The question was which of 13 films that contain magnesium comes to an ionisation energy of 4.955 eV, within 0.100 eV. I calculated the ionisation energy one candidate at a time with PBEsol in VASP 6.6.1. For each candidate, the band gap is known from earlier calculations. Here they are:

| candidate | crystal structure | film | band gap (eV) |
|---|---|---|---|
| MgWO4(001) | P2/c | 4.9 Å | 4.4 |
| Mg2Sn3O8(100) | C2/m | 14.8 Å | 2.5 |
| MgV2O6(010) | C2/m | 5.2 Å | 2.6 |
| Sr2MgWO6(100) | I4/m | 11.1 Å | 1.9 |
| MgPbSeS(11-20) | P-6m2 | 5.9 Å | 0.5 |
| MgCd2O3(11-20) | P3m1 | 3.4 Å | 1.8 |
| Mg4TeSe3(010) | Cm | 6.4 Å | 2.4 |
| Mg2Zn2SeS3(11-20) | P3m1 | 9.8 Å | 2.5 |
| Mg4CdS5(100) | I-4m2 | 4.0 Å | 2.9 |
| Mg2ZnBeO4(110) | – | 8 Å, Be at the surface | 2.6 |
| MgZn2O3(010) | Imm2 | 9.7 Å | 1.7 |
| MgZnHF3(110) | Cmcm | 9.0 Å | 5.2 |
| CaMgS2(11-20) | R-3m | 3.8 Å | 2.6 |

Since earlier results for films that contain magnesium show that a larger band gap mostly comes with a higher ionisation energy, I let this guide the choice.

I started with CaMgS2(11-20), whose ionisation energy came out at 5.069 eV.

To bring the value down, the next candidate needed a smaller band gap, so I took Mg2Sn3O8(100) (2.5 eV), which gave 6.424 eV.

The result for Mg2Sn3O8(100) moved away from the target, against the rule of thumb, so the band gap is clearly not all that counts. I carried on with the search from there. Since the result was above the target, I moved to MgPbSeS(11-20), with a smaller band gap of 0.5 eV, and got 4.911 eV.

This is therefore the crystal the search was meant to find, reached after three runs.